Which of 9 crystals that contain tin has a band gap of 1.9 eV, within 0.1 eV? The band gap is calculated with r2SCAN in the unnamed code, one candidate at a time. The crystal structures used here come from relaxations done with PBE. Each candidate's mean atomic mass, known beforehand, is listed below.

```
candidate          mean atomic mass (u)
Zn2Sn3O5 (R-3m)                      57
GeSn2Te2Se (P3m1)                   107
Co3Ag3Sn2 (R-3m)                     92
Si3GeSn2C4 (P1)                      44
MgZn3Sn2O8 (Pm)                      42
Li2SnO3 (C2/c)                       30
Sn4TeSe2S5 (Cm)                      77
GeSnO4 (P2_1)                        43
Mn3Fe3Sn2 (P-6m2)                    71
```

For crystals that contain tin, a higher mean atomic mass has mostly gone with a smaller band gap in earlier results. This guides the choice here.

Started with Zn2Sn3O5. Its band gap comes out at 0.0 eV.

Going to a lower mean atomic mass because the value is too low: Li2SnO3, mean atomic mass 30 u, result 3.1 eV.

Linear estimate from the last two results: target near a mean atomic mass of 40 u. Closest remaining candidate is MgZn3Sn2O8 (42 u). Result: 1.9 eV.

This crystal meets the target of 1.9 eV. Search ended after three runs.